Target: shear modulus of 16 GPa ± 1 GPa among 10 crystals of space group Pm-3m that contain fluorine. Candidates are calculated one by one with PBEsol in VASP 6.6.1.

Each candidate's formation energy is already known from earlier calculations, as listed below.

```
candidate,formation energy (eV/atom)
CsRb3F4,-2.67
Cs4Cl3F,-2.12
K4Br3F,-1.97
BaPb3F8,-2.75
Na4H3F,-0.83
K4Cl3F,-2.10
Rb4BrF3,-2.32
Ca3CdF8,-3.52
HgPb3F8,-2.13
Cs4H3F,-0.81
```

In earlier results for crystals of space group Pm-3m that contain fluorine, formation energy and shear modulus mostly move in opposite directions: a higher formation energy goes with a lower shear modulus. The next candidate is chosen on that basis.

1. First candidate: Cs4Cl3F, shear modulus 7 GPa.
2. The result is too low. Moving to a lower formation energy, BaPb3F8 at -2.75 eV/atom gives 24 GPa.
3. A linear estimate puts the target at a formation energy of about -2.45 eV/atom. Rb4BrF3 comes nearest with -2.32 eV/atom and yields 11 GPa.
4. Drawing a straight line through the last two results gives about -2.49 eV/atom for the formation energy. Of those left, CsRb3F4 (-2.67 eV/atom) is nearest: 13 GPa.

Outcome of the search: no match. By the guiding rule and the data, the wanted formation energy lies between -2.75 eV/atom and -2.67 eV/atom, and no untried candidate has a value between these two. Runs made: four runs. Closest value: 13 GPa, for CsRb3F4.